# Search among crystals that contain titanium for a given density of states near the Fermi level

The 13 crystals that contain titanium considered here are calculated one at a time with PBEsol in the unnamed code, until one gives a density of states near the Fermi level of 0.872 states/eV per atom within 0.020 states/eV per atom. For each candidate, the mean nearest-neighbour distance has already been calculated. The values are as follows.

| candidate | structure | mean nearest-neighbour distance (Å) |
|---|---|---|
| TiAgIrRu | P3m1 | 2.676 |
| TiCu4Pt | F-43m | 2.500 |
| TiPdSi2 | Pmmm | 2.619 |
| TiCo2Si2 | I4/mmm | 2.316 |
| Ti2InW | P4/mmm | 2.758 |
| HfTiMo2N4 | P2/m | 2.158 |
| KBaTi2O6 | Fm-3m | 2.135 |
| TiTa2C3 | P-3m1 | 2.192 |
| Ti2TaWSi4 | Pmm2 | 2.607 |
| Hf2TiMoN4 | I4/mmm | 2.165 |
| Ti2RuMo | P4/mmm | 2.662 |
| TiAg | P-3m1 | 2.803 |
| TiWN | I4_1md | 2.067 |

Within crystals that contain titanium, earlier work shows that a higher density of states near the Fermi level is mostly found together with a larger mean nearest-neighbour distance, and candidates are chosen accordingly. Ti2RuMo is taken first. Its density of states near the Fermi level is 0.782 states/eV per atom. The value lies below the target, so Ti2InW, whose mean nearest-neighbour distance of 2.758 Å is larger, is calculated next, giving 0.663 states/eV per atom. The value for Ti2InW departs from the target rather than approaching it, so the mean nearest-neighbour distance is only a partial guide. With the result below the target, TiAg follows, having a mean nearest-neighbour distance of 2.803 Å, which is larger. Its result is 0.865 states/eV per atom. With the target of 0.872 states/eV per atom met within the tolerance, the search ends here, after three runs, with this crystal.